## Finding the strain along [100] under uniaxial stress at which Ag4SiGeS6 (P1) has the required effective hole mass

Calculations with PBEsol in VASP serve to determine the strain along [100] under uniaxial stress at which Ag4SiGeS6 (P1) reaches an effective hole mass of 0.40 mₑ, within 0.01 mₑ. Calculations can be carried out only at the following settings: -2, -1, 0, +1 and +2 %.

Starting at -1 %, the result is 0.51 mₑ.

A second run at -2 % is needed, as the value is too high and one point does not show the direction. It gives 0.56 mₑ.

The last two runs, joined by a straight line, put the target near +1.2 %. +1 % is the closest available setting and gives 0.44 mₑ.

From a linear estimate through the last two runs, the target lies near +2.0 %. The run at +2 %, the closest available, gives 0.40 mₑ.

Here the result falls within the tolerance, which concludes the search.